**Finding among films that contain hafnium a crystal with a given density of states near the Fermi level**

Which of 11 films that contain hafnium has a density of states near the Fermi level of 0.60 states/eV per atom, within 0.03 states/eV per atom? The density of states near the Fermi level is calculated for one candidate at a time with PBE in GPAW. For each candidate, the mean nearest-neighbour distance is already known from previous calculations and is listed below.

| candidate | crystal structure | film | mean nearest-neighbour distance (Å) |
|---|---|---|---|
| Hf4InAg(100) | C2/m | 5.8 Å | 2.983 |
| HfTi2N3(001) | Immm | 4.6 Å | 2.126 |
| HfGa(11-20) | WC type | 10.9 Å | 2.873 |
| ZrHfSi4(100) | Pmma | 7.3 Å | 2.528 |
| HfTiSi2(010) | – | 8 Å, Hf at the surface | 2.647 |
| Sc2Hf3Ta3(0001) | – | 10 Å, Ta at the surface | 2.886 |
| SrSc2HfGe2(100) | I4mm | 8.5 Å | 2.821 |
| HfTiSiC(010) | Pmc2_1 | 9.6 Å | 2.245 |
| Hf3WO8(010) | Cmmm | 10.4 Å | 2.013 |
| Hf5Nb3V2C10(11-20) | – | 8 Å, V at the surface | 2.128 |
| HfSi(100) | Pnma | 6.9 Å | 2.547 |

In earlier results for films that contain hafnium, the density of states near the Fermi level mostly rises with the mean nearest-neighbour distance, so that a larger mean nearest-neighbour distance goes with a higher density of states near the Fermi level. The candidates are chosen accordingly. The first candidate is HfSi(100), with a calculated density of states near the Fermi level of 0.50 states/eV per atom. The result is below the target. The search therefore moves to a crystal with a larger mean nearest-neighbour distance, HfTiSi2(010) (2.647 Å), which gives 0.61 states/eV per atom. The search is complete after two runs, because this crystal matches the target within the tolerance.